Which share of Ga replaced by In gives Ga4Sb3P (Amm2) the wanted mean nearest-neighbour distance

The question was at which share of Ga replaced by In the mean nearest-neighbour distance of Ga4Sb3P (Amm2) reached 2.644 Å, within 0.010 Å. We answered it with vdW-DF-cx calculations in SIESTA 5.4.2. The available settings were 0, 25, 50, 75 and 100 %. No others could be used.

A first run at 0 % came out at 2.542 Å. The first run sat at the edge of the available settings, and its value came out too low. That left one side to search. 50 % came next and gave 2.615 Å. We drew a straight line through the last two results. It hit the target near 70 %. We ran the closest setting, 75 %, and got 2.684 Å. The target of 2.644 Å fell between the results for 50 % and 75 %. These were neighbours among the settings. Neither came within the tolerance. The search found no setting. The nearest result was 2.615 Å, for 50 %. A linear estimate put the target at about 61 %.